### Finding the biaxial strain in the (001) plane that gives Li5CuSO2 (P4/mmm) a chosen maximum zone-centre phonon frequency without LO shift

The task here is to find the biaxial strain in the (001) plane that brings the maximum zone-centre phonon frequency without LO shift of Li5CuSO2 (P4/mmm) to 636.44 cm⁻¹, with a tolerance of 1.00 cm⁻¹. The answer comes from calculations with RPBE using SIESTA. Calculations are available only at the following settings: -1.2, 0, +1.2 and +2.4 %.

Our starting point is 0 %, which gives 631.54 cm⁻¹. This is too low, and a single run does not show which way to go. So a second run is made at +2.4 %. It gives 638.46 cm⁻¹. If we draw a straight line through the last two results, it meets the target near +1.7 %. We run at +1.2 %, the closest setting available, and obtain 633.41 cm⁻¹. No available setting meets the target. The neighbouring settings +1.2 % and +2.4 % give results on either side of 636.44 cm⁻¹, yet both fall outside the tolerance. The nearest is +2.4 %, with 638.46 cm⁻¹, and linear interpolation between the two places the target at about +1.9 %.